Among 11 crystals of four elements, we seek one with a minimum direct gap of 3.77 eV, allowing a deviation of 0.10 eV. Each candidate is calculated separately with LAK, using VASP 6.6.1. The calculations start from crystal structures that had previously been relaxed with r2SCAN. The following table lists the candidates together with their mean atomic masses, which were available beforehand.

| candidate | mean atomic mass (u) |
|---|---|
| AlGaIn4N6 (Cm) | 53 |
| Zn4SiSnO8 (I-4) | 38 |
| Ba3In2S3O3 (Imm2) | 71 |
| SrAl2SnO6 (I-42m) | 36 |
| NaLaZr2O6 (Pmma) | 44 |
| BaHfAl2O6 (I-42m) | 47 |
| Cu2ZnSnSe4 (I-42m) | 78 |
| ZnAl2GeN4 (Pm) | 31 |
| LaTaSn2O6 (R-3) | 65 |
| ZnGaInTe4 (I-4) | 109 |
| Mg4SnSe3S2 (R-3m) | 52 |

In earlier results for crystals of four elements, a smaller minimum direct gap mostly appears together with a higher mean atomic mass, and the search used this relation to decide which candidates to calculate.

For NaLaZr2O6, the first crystal tried, the result is 4.35 eV.

To bring the value down, the search turns to AlGaIn4N6, which has a higher mean atomic mass of 53 u. Its result is 1.14 eV.

According to a linear estimate based on the last two results, a mean atomic mass of about 46 u should meet the target. Of the remaining candidates, BaHfAl2O6 lies closest at 47 u, and the calculation returns 4.00 eV.

A straight line through the last two results puts the target at a mean atomic mass of about 47 u. Of the candidates left, Mg4SnSe3S2 comes closest, with 52 u, and gives 2.64 eV.

The search ended after four runs without a match. Taken together, the results so far and the rule that guided the search point to a crystal with a mean atomic mass between 47 u and 52 u, but none of the untried candidates falls in that range. The closest result was that of BaHfAl2O6, at 4.00 eV.